The question here is at which share of As replaced by Sb the density of Al4As3P (I-42m) reaches 3.582 g/cm³, to within 0.030 g/cm³. We answer it with PBEsol calculations in GPAW 26.7.0. We can run calculations at 0, 33.3, 66.7 and 100 % and at no other settings.

At 100 %, the first value obtained is 3.926 g/cm³. The first setting tried sits at the edge of the range, and the result was too high. Only settings on one side are left to try. 33.3 % comes next and yields 3.595 g/cm³. This meets the target of 3.582 g/cm³ within the tolerance, so no further runs are needed.